Which of these 11 crystals that contain platinum has a density of states near the Fermi level of 0.453 states/eV per atom, within 0.010 states/eV per atom? To find out, I calculate the density of states near the Fermi level for one candidate at a time with optB88-vdW in SIESTA 5.4.2. I should mention that the geometries were relaxed with PBE+D3(BJ) before these calculations were done. For every candidate the mean atomic mass is already available, as shown in the following table.

| candidate | structure | mean atomic mass (u) |
|---|---|---|
| VPtTe4 | P2/m | 126.1 |
| ZrPtSe4 | P-3m1 | 100.4 |
| HfVPtTe6 | P3m1 | 132.2 |
| PtWTe2Se2 | P3m1 | 132.0 |
| Pt2SnSe6 | P-3m1 | 109.2 |
| PtSnSe4 | P-3m1 | 104.9 |
| VPtSe2S2 | C2/m | 78.0 |
| PdPtAsI | R3m | 125.8 |
| Pt2SnTe6 | P-3m1 | 141.6 |
| TaPt2Se2S4 | P-3m1 | 95.3 |
| VPtSe4 | P-3m1 | 93.7 |

For crystals that contain platinum, earlier results suggest that the mean atomic mass and the density of states near the Fermi level mostly rise together: a higher mean atomic mass tends to mean a higher density of states near the Fermi level. I chose the candidates with this in mind.

I started with VPtSe2S2, which gave 0.391 states/eV per atom. Since the result is below the target, I moved to a higher mean atomic mass and took VPtSe4 (93.7 u), which gave 0.453 states/eV per atom. That matches the target of 0.453 states/eV per atom within the tolerance, so this is the crystal I was looking for. It took two runs to find it.